For Al2Ga2GeO8 (Cm), I searched for the strain along [001] under uniaxial stress that gives a transverse strain of −0.63 % within 0.07 %, using calculations with SevenNet-l3i5 in SevenNet 0.13.0. The settings available to me were -2, -1, +1 and +2 %, and no others.

I started at +1 % and got −0.33 %. Because a crystal that is stretched in one direction usually shrinks across it, and my value was too high, I tried +2 % next and obtained −0.65 %. Since this lies within the tolerance, I took it as the final result and stopped. Between the runs, the value should pass exactly −0.63 % at about +1.94 %, according to an interpolation.